For Ga2SbAs (P-4m2), the biaxial strain in the (001) plane is varied until the mean nearest-neighbour distance reaches 2.577 Å within 0.001 Å. Each run is a PBE calculation in SIESTA 5.4.2. No values are stored for settings other than -0.5, 0, +0.5 and +1 %.

First, at 0 %: 2.583 Å.
So far the result is too high, and stretching a crystal usually moves its atoms apart. This points to -0.5 % as the next setting. It gives 2.577 Å.
This is within the tolerance, so the search ends here.